The question is which biaxial strain in the (11-20) plane gives AlInAsP (R3m) a band gap of 0.914 eV, with a tolerance of 0.010 eV. PBE calculations in the unnamed code settle it. The available settings are -0.8, 0, +0.8 and +1.6 %. No other setting can be run.

At 0 %, the first calculation gives 1.041 eV. That lies above the target. To find the direction, a second run is made at +0.8 %, and it gives 0.915 eV. Since the result is within the tolerance, the search ends.